Goal: among 13 crystals of space group P3m1, find one with a Fermi velocity of 5.71 ×10⁵ m/s, within 0.20 ×10⁵ m/s. Fermi velocity is calculated one candidate at a time with PBE in FLEUR. These calculations start from structures relaxed with PBEsol. Mean atomic mass is already known for all candidates:

```
candidate  mean atomic mass (u)
InNiAuSn                 122.30
GaAuSO                    78.69
TiNbB                     50.53
HfRuN                     97.86
TiNbCN                    41.70
B2SbN                     39.35
NbMoCN                    53.72
AlCuIrRu                  95.95
BaSiSb2                  102.23
AlCuIr                    94.25
TaWC                     125.60
PtTeSe                   133.88
AlCo                      42.96
```

Earlier results on crystals of space group P3m1 show a trend: where mean atomic mass is higher, Fermi velocity is mostly higher. Candidates are chosen with this in mind. The first crystal calculated is NbMoCN, with a Fermi velocity of 3.70 ×10⁵ m/s. This lies below the target. A crystal with a higher mean atomic mass is tried next: AlCuIr, at 94.25 u. The result is 5.62 ×10⁵ m/s. The result is close enough to 5.71 ×10⁵ m/s, so this crystal is the one. Search finished.